Among 10 crystals of space group Immm, we look for an effective electron mass of 0.780 mₑ within 0.020 mₑ, computing each candidate with r2SCAN in the unnamed plane-wave code.

The table below lists the band gap of each candidate from earlier calculations.

```
candidate,band gap (eV)
NaLiCu2S2,1.92
SrCd2O3,0.53
NaLiCu2O2,1.71
ZrHf2Si4SnO16,2.77
Ba2SrCaO8,3.15
YGa2N3,1.36
Sc2TaN3O,0.44
RbO,2.26
MgPb2TeSe2,0.55
NaLiCu2Se2,1.22
```

Among crystals of space group Immm, a larger band gap mostly goes with a larger effective electron mass, according to earlier results. We use this to pick the next candidate. For MgPb2TeSe2, the first candidate, we obtain an effective electron mass of 0.253 mₑ. The result lies below the target. We move to a larger band gap and choose ZrHf2Si4SnO16 (2.77 eV), which yields 0.786 mₑ. The result lies within the tolerance. We take this crystal as the answer and end the search.